The task is to find, among 17 crystals that contain cobalt, one with a maximum zone-centre phonon frequency without LO shift of 196.3 cm⁻¹ within 7.0 cm⁻¹. Each candidate is calculated in turn with PBE in VASP. The mean atomic mass of each candidate is already known:

| candidate | mean atomic mass (u) |
|---|---|
| CoPdSi (half-Heusler) | 64.48 |
| CoMoSi (half-Heusler) | 60.99 |
| Al2CoNi (I4/mmm) | 42.90 |
| MnCo2Ge (Heusler) | 61.36 |
| TiAlCo (P3m1) | 44.59 |
| Al3Co (R-3m) | 34.97 |
| Fe3Co2Ni (P4/mmm) | 57.35 |
| ZrCoBi (half-Heusler) | 119.71 |
| In3CoCu (P3m1) | 93.39 |
| Zn2CoAg (P4/mmm) | 74.39 |
| CoRu2Sn (Heusler) | 94.95 |
| CoAg (P4/nmm) | 83.40 |
| CoPt (CsCl type) | 127.01 |
| AlCoCu (P3m1) | 49.82 |
| MnFe2Co (P4mm) | 56.39 |
| FeCo2 (I4/mmm) | 57.90 |
| AlCoAgIr (F-43m) | 96.50 |

Guide for the choice: in earlier results for crystals that contain cobalt, the maximum zone-centre phonon frequency without LO shift is mostly lower where the mean atomic mass is higher. The first candidate is AlCoAgIr, with a maximum zone-centre phonon frequency without LO shift of 259.3 cm⁻¹. That is too high, so a crystal with a higher mean atomic mass comes next: CoPt, with a mean atomic mass of 127.01 u. It gives 195.4 cm⁻¹. That matches the target of 196.3 cm⁻¹, and the search stops after two runs.